Searching crystals of space group R3c for a target density

Here we go through 11 crystals of space group R3c, calculating the density of one at a time with MACE-MPA-0 in MACE 0.3.16, until one reaches 7.3 g/cm³ within 0.1 g/cm³. The known mean atomic mass of each candidate is given in the following table.

<table>
<tr><th>candidate</th><th>mean atomic mass (u)</th></tr>
<tr><td>LiNbO3</td><td>29.6</td></tr>
<tr><td>InBiO3</td><td>74.4</td></tr>
<tr><td>CdSnO3</td><td>55.8</td></tr>
<tr><td>Ag3PO4</td><td>52.3</td></tr>
<tr><td>ZnSiTe3</td><td>95.3</td></tr>
<tr><td>GaFeO3</td><td>34.7</td></tr>
<tr><td>HfMnO3</td><td>56.3</td></tr>
<tr><td>TiGaO3</td><td>33.1</td></tr>
<tr><td>AlGaO3</td><td>28.9</td></tr>
<tr><td>TaAgS3</td><td>77.0</td></tr>
<tr><td>ZnSiO3</td><td>28.3</td></tr>
</table>

For crystals of space group R3c, earlier results suggest that the mean atomic mass and the density tend to rise together. That helps in choosing which candidate to try. We start with TiGaO3, which gives 5.2 g/cm³. Since the value is too low, we move to InBiO3, which has a higher mean atomic mass (74.4 u). The result is 8.2 g/cm³. A straight line through the last two results puts the target at a mean atomic mass of about 62.0 u. Of the crystals left, HfMnO3 comes nearest, at 56.3 u, and gives 7.3 g/cm³. So this is the crystal that matches the target of 7.3 g/cm³, and the search ends.